We seek the biaxial strain in the (001) plane at which La3Y3TaNbO14 (P1) attains a density of 6.124 g/cm³ to within 0.010 g/cm³, determining it through SevenNet-0 calculations in SevenNet. Because runs can be performed only at -1.6, -0.8, 0, +0.8 and +1.6 %, the discussion that follows is confined to these settings.

At 0 %, the initial calculation yields 6.186 g/cm³. The result so far was too high, and since stretching a crystal usually lowers its density, the next run used +0.8 %, which gave 6.118 g/cm³. The result is therefore close enough to the target, and the search concluded after two runs. An interpolation between the runs places the exact value of 6.124 g/cm³ at about +0.729 %.